Screening crystals of space group I-42m by band gap

To find a crystal with a band gap of 1.7 eV (within 0.1 eV) among 8 crystals of space group I-42m, I ran r2SCAN calculations in VASP 6.6.1, one candidate after another. Here are the formation energies of the candidates, as known from previous calculations:

```
candidate	formation energy (eV/atom)
AlCd2AgSe4	-0.7485
KTl2AsO4	-1.3599
NbCu3Se4	-0.4631
ZrZnCu2Se4	-0.7708
CaZr2PbO6	-3.1620
MgAl2Se4	-1.1517
ZnAg2GeS4	-0.4622
TaCu3Se4	-0.4487
```

Past results for crystals of space group I-42m show the formation energy and band gap moving in opposite directions for the most part, with a higher formation energy generally meaning a smaller band gap. That shaped the order of the search. For NbCu3Se4, the first candidate, the band gap came out as 0.3 eV. That is too low, so the next candidate had a lower formation energy: KTl2AsO4, at -1.3599 eV/atom. It gave 0.9 eV. Being below the target, this pointed towards a lower formation energy, so I took CaZr2PbO6 next, with a formation energy of -3.1620 eV/atom, and got 3.8 eV. I've come to the end of the search without finding a match. Going by the results so far and the rule we've been searching by, the crystal we want should have a formation energy between -3.1620 eV/atom and -1.3599 eV/atom, but none of the candidates I haven't yet tried falls in that range. Over three runs in all, the nearest I got was KTl2AsO4, at 0.9 eV.